The aim is to find the biaxial strain in the (001) plane for which K2TaNbO6 (Pm) has a mean nearest-neighbour distance of 2.078 Å, to within 0.001 Å. Calculations with PBEsol, carried out in VASP, serve this purpose. Calculations can be performed only at the following settings: -2.25, -1.5, -0.75 and 0 %.

The search begins at -0.75 %, where the result is 2.098 Å. The result so far is too high. The relation that stretching a crystal usually moves its atoms apart determines the side on which the search continues, and the calculation at -2.25 % yields 2.078 Å. This agrees with the target within the tolerance, so no further calculation is required.